We want the biaxial strain in the (001) plane at which ZrTiTa2N4 (Pmm2) has a volume per atom of 10.46 Å³, with a tolerance of 0.03 Å³. Each run is a PBEsol calculation in VASP. For this question, the set of allowed settings is fixed: -2, -1, 0, +1 and +2 %.

We start at -2 %. The result is 10.24 Å³. At this point the result is too low. It is known that stretching a crystal usually gives it more volume. Applying this, the next setting is 0 %, and the run gives 10.52 Å³.

The target is between what -2 % and 0 % give. The next setting, -1 %, lies between them and gives 10.38 Å³. The search ends without a match. The target of 10.46 Å³ lies between the results for the neighbouring settings -1 % and 0 %, but neither result is within the tolerance. The closer of the two is 0 %, with 10.52 Å³. A straight line between the two results reaches the target at about -0.4 %.

For reference, the runs described so far are given below in the order of calculation.

| strain (%) | volume per atom (Å³) |
|---|---|
| -2 | 10.24 |
| 0 | 10.52 |
| -1 | 10.38 |